Target bulk modulus among crystals that contain arsenic

Among 13 crystals that contain arsenic, a crystal with a bulk modulus of 66.0 GPa, within 2.0 GPa, is sought. Each candidate is calculated in turn with r2SCAN+D3(BJ) using GPAW 26.7.0. Values of mean nearest-neighbour distance for all candidates are available from previous calculations:

```
candidate     structure  mean nearest-neighbour distance (Å)
AsI3                R-3                               2.6944
Li3As             Fm-3m                               2.6202
AlGaInAs3          P3m1                               2.4869
GaAs           wurtzite                               2.4449
AlIn3As4           Pmm2                               2.5379
AlGaSbAs           Pmm2                               2.5168
AlBAs2              R3m                               2.1774
Al3BAs2P2          P3m1                               2.2488
AlGa2As3          I-4m2                               2.4469
AsP                 R3m                               2.4145
Al3As2P            P3m1                               2.4049
LiZnAs     half-Heusler                               2.5380
AlAs           wurtzite                               2.4478
```

The choice of candidates follows a trend seen in earlier results for crystals that contain arsenic, where a larger mean nearest-neighbour distance mostly goes with a lower bulk modulus. Candidate 1 is AlAs, and the result is 78.6 GPa. This is above the target, so the next candidate has a larger mean nearest-neighbour distance: AlGaSbAs, with a mean nearest-neighbour distance of 2.5168 Å. It gives 66.0 GPa. This lies inside the tolerance, which identifies this crystal as the one sought.